# Setting the mean nearest-neighbour distance of MgZnO2 (R3m) through the biaxial strain in the (0001) plane

The aim here is to find the biaxial strain in the (0001) plane at which MgZnO2 (R3m) has a mean nearest-neighbour distance of 1.938 Å, within 0.001 Å, using LDA calculations in Quantum ESPRESSO. The permitted settings are fixed at -2, -1, 0, +1 and +2 %, and no other values can be requested.

The search begins with a run at 0 %. The result is 1.945 Å.

Because stretching a crystal usually moves its atoms apart and the current value is too high, the workflow selects -1 % as the next setting. It returns 1.938 Å.

This meets the target of 1.938 Å within the tolerance, which concludes the search.